**Crystals that contain scandium: selection of a candidate by bulk modulus**

Which of 11 crystals that contain scandium has a bulk modulus of 95 GPa, to within 7 GPa? To answer this, candidates are calculated one after another with PBEsol in Quantum ESPRESSO. Values of the formation energy from earlier calculations are listed below for all candidates.

```
candidate           formation energy (eV/atom)
LaSc3 (Cu3Au type)                      0.0878
YSc2InN4 (Cmmm)                        -1.4159
ScAl2InN4 (R-3m)                       -1.0788
ScAlGa2O6 (R3)                         -2.6172
Na3ScIn2S6 (C2/m)                      -1.1916
CaScSiH (P-6m2)                        -0.4772
La3Sc (Cu3Au type)                      0.0279
Sc3InN4 (Cmmm)                         -1.5170
ScPd3 (Cu3Au type)                     -0.8681
ScInN2 (I4_1/amd)                      -0.9289
ScGa3 (Cu3Au type)                     -0.5552
```

Earlier results for crystals that contain scandium show that those with a higher formation energy mostly have a lower bulk modulus. This guides the choice of candidates.

For LaSc3, the first candidate, the bulk modulus comes out as 46 GPa.

This is too low, so a crystal with a lower formation energy is taken next. The choice is ScGa3, with a formation energy of -0.5552 eV/atom, and it gives 83 GPa.

A straight line through the last two results puts the target at a formation energy of about -0.7637 eV/atom. Of the remaining candidates, ScPd3 comes closest, at -0.8681 eV/atom, and gives 170 GPa.

No untried candidate has a formation energy between -0.8681 eV/atom and -0.5552 eV/atom, which is the range indicated by the results so far and by the rule guiding the search. The search is therefore closed after three runs. The closest result was 83 GPa, for ScGa3.